The aim is the thickness of a film with (11-20) faces at which ZrS (WC type) has a surface energy of 1.660 J/m², to within 0.010 J/m². Calculations use PBE in Quantum ESPRESSO. The available settings are 3.5, 5.2, 6.9 and 8.6 Å. No other setting can be run.

At 3.5 Å, the first calculation gives 1.334 J/m². The first run used the setting at one end of the range, and its result was too low. Only settings on one side remain, so the next run used 5.2 Å, which gave 1.547 J/m². The step helped but fell short. Further on, at 6.9 Å, the result is 1.663 J/m². This is within the tolerance. The search is complete after three runs.

Taken together, the runs form the sequence shown in the table below, from first to last.

```
thickness (Å)  surface energy (J/m²)
3.5                            1.334
5.2                            1.547
6.9                            1.663
```